Among 16 crystals of space group Pnma that contain germanium, the search looks for one with a formation energy of -0.81 eV/atom (within 0.03 eV/atom). Each candidate is calculated separately with PET-OMat-S in UPET 0.3.1.

The following table collects the mean nearest-neighbour distance of the candidates, as found in earlier calculations.

| candidate | mean nearest-neighbour distance (Å) |
|---|---|
| TiNiGe | 2.4529 |
| PtGe | 2.5138 |
| CsGeBr3 | 2.9415 |
| NbIrGe | 2.5556 |
| SrCaGe | 3.1414 |
| NiGe | 2.3578 |
| Pd2Ge | 2.5083 |
| Pt2Ge3 | 2.5240 |
| PdGe | 2.5179 |
| RhGe | 2.4824 |
| Co2Ge | 2.3723 |
| Pt2Ge | 2.4795 |
| MoGe2 | 2.6159 |
| ZrGe | 2.7168 |
| CoGe | 2.3481 |
| IrGe | 2.5057 |

Within crystals of space group Pnma that contain germanium, previous results show an opposite trend between the two properties: as the mean nearest-neighbour distance increases, the formation energy mostly decreases. The next candidate is chosen with this in mind.

1. The first candidate is IrGe, and its formation energy comes out as -0.32 eV/atom.
2. That is above the target. The next candidate therefore has a larger mean nearest-neighbour distance: CsGeBr3, at 2.9415 Å, which gives -1.23 eV/atom.
3. A linear estimate from the last two results places the target near a mean nearest-neighbour distance of 2.7404 Å. The closest remaining candidate is ZrGe, at 2.7168 Å. It gives -0.81 eV/atom.

The target is met by ZrGe, with a result of -0.81 eV/atom. This took three runs.